This search goes through 15 crystals that contain sulfur to find a volume per atom of 18.5 Å³ within 0.5 Å³. The calculations use PBE in VASP, one candidate at a time. The candidates and their known mean atomic masses are listed below.

```
candidate            structure  mean atomic mass (u)
Nb2Sn2S                 P4/mmm                 91.06
PbTeS4                   P-3m1                 77.17
TeS2F2                  I4/mmm                 45.94
CsLiCr2Te2S3                Cm                 66.14
Ga2SiS                  I4/mmm                 49.90
EuS                zinc blende                 92.01
ZnCd2SeS2               I4/mmm                 72.22
TlAgS2                  P4/mmm                 94.09
PtPbS3        cubic perovskite                 99.69
Mg5CdS6                 P4/mmm                 35.52
ZrIn2S2                  P-3m1                 77.00
BaSr2S3                 P4/mmm                 68.12
ZnS                     P6_3mc                 48.72
NiS3                Cu3Au type                 38.72
LiS3                 ReO3 type                 25.78
```

Among crystals that contain sulfur, a higher mean atomic mass mostly goes with a larger volume per atom. This is known from earlier results. We use it to choose the next candidate.

Candidate 1 is PbTeS4. Its volume per atom is 27.2 Å³. The value lies above the target. The next choice is NiS3, with a lower mean atomic mass of 38.72 u. It gives 14.9 Å³. A linear estimate from the last two results places the target near a mean atomic mass of 49.97 u. The closest remaining candidate is Ga2SiS, at 49.90 u, which gives 18.4 Å³. The crystal therefore meets the target. No further candidates were examined.